### Candidates for a given band gap from films that contain aluminium

Among 14 films that contain aluminium, which one has a band gap of 0.90 eV? The tolerance is 0.10 eV. Candidates are calculated one after another with WC in SIESTA. Earlier calculations give the mean nearest-neighbour distance for every candidate. The following table lists them.

```
candidate	crystal structure	film	mean nearest-neighbour distance (Å)
AlIn2N3(100)	–	10 Å, In at the surface	1.9791
Al3As2P(010)	Imm2	17.9 Å	2.4085
AlInSbN(11-20)	P3m1	5.8 Å	2.1216
AlInAs2(11-20)	R3m	8.4 Å	2.5078
LiAlO2(001)	P4_12_12	9.4 Å	1.7813
ScAlInN3(100)	–	10 Å, Sc at the surface	1.9720
Al4CuPt(100)	I422	6.1 Å	2.5124
Y3AlO6(0001)	–	10 Å, Al at the surface	2.0497
AlIn2Sn3(010)	–	10 Å, Al at the surface	2.9722
AlInSbN3(100)	–	10 Å, Sb at the surface	1.9840
AlAg5(10-10)	–	7 Å, Al at the surface	2.7402
Al2NiAg(11-20)	R-3m	4.2 Å	2.5177
TiAl2(001)	I4_1/amd	18.1 Å	2.7240
AlGaInN3(100)	–	10 Å, Ga at the surface	1.9461
```

For films that contain aluminium, earlier results link the mean nearest-neighbour distance and the band gap. Where the mean nearest-neighbour distance is larger, the band gap is mostly smaller. This guides the selection. First, LiAlO2(001) is calculated. The result is 3.75 eV. This is too high. A crystal with a larger mean nearest-neighbour distance is next: Al2NiAg(11-20), with 2.5177 Å. It gives 0.00 eV. The target is estimated at a mean nearest-neighbour distance of about 2.3410 Å by a straight line through the last two points, and Al3As2P(010), with 2.4085 Å, is the closest remaining choice. It gives 0.92 eV. This crystal meets the requirement. The search ends after three runs.